A target mean nearest-neighbour distance among crystals of space group R3m

One at a time, 11 crystals of space group R3m are calculated with PBE in SIESTA 5.4.2 until one shows a mean nearest-neighbour distance of 2.0029 Å, within 0.0300 Å. Each candidate's mean atomic mass is known beforehand and appears in the table below.

```json
[
  {"candidate": "Zn4CuO5", "mean atomic mass (u)": 40.51},
  {"candidate": "Al3BAs4", "mean atomic mass (u)": 48.93},
  {"candidate": "Sc2GaPt8Sb", "mean atomic mass (u)": 153.50},
  {"candidate": "YAlAsP", "mean atomic mass (u)": 55.45},
  {"candidate": "AlBiO3", "mean atomic mass (u)": 56.79},
  {"candidate": "Si4Sn", "mean atomic mass (u)": 46.21},
  {"candidate": "Mg2Be2TeSe3", "mean atomic mass (u)": 53.89},
  {"candidate": "AlInBi2", "mean atomic mass (u)": 139.94},
  {"candidate": "CdHgS2", "mean atomic mass (u)": 94.28},
  {"candidate": "GaIn3As4", "mean atomic mass (u)": 89.23},
  {"candidate": "GaIn3P4", "mean atomic mass (u)": 67.26}
]
```

For crystals of space group R3m, earlier results indicate that the mean nearest-neighbour distance is mostly larger where the mean atomic mass is higher. The search uses this as a guide. To begin with, Al3BAs4 is calculated and yields 2.3430 Å. With the result above the target, Zn4CuO5 is chosen for its lower mean atomic mass of 40.51 u. It gives 1.9918 Å. Since this is within the tolerance of the target value, this crystal is the one that was looked for, found after two runs.